The question for Cs2SnI3Br3 (Fmm2) is which shear strain between [001] and [010] gives a mean nearest-neighbour distance of 2.999 Å within 0.001 Å. Runs with PBEsol in VASP settle it. Only the settings 0, +1.5, +3 and +4.5 % can be computed, and the search is restricted to them.

We start at +4.5 % and obtain 2.989 Å.

Run one was made at the edge of the available settings. Its value was too low, which leaves settings on one side only. Setting +1.5 % comes next and gives 2.999 Å. The result is close enough to 2.999 Å, and no further runs are needed.